Target: a maximum atomic spin moment of 4.278 μB (tolerance 0.006 μB) for MnCoSn2O6 (R3), adjusted through the biaxial strain in the (0001) plane. Method: PBE, SIESTA 5.4.2. The calculations used crystal structures that had been relaxed with PBEsol. Calculations are available only at -3.6, -2.4, -1.2 and 0 %.

The search starts at -1.2 %, with a result of 4.239 μB.

The value is too low. To determine the direction of change, a second run at 0 % was made, which gives 4.275 μB. This is within the tolerance, and the search ends after two runs.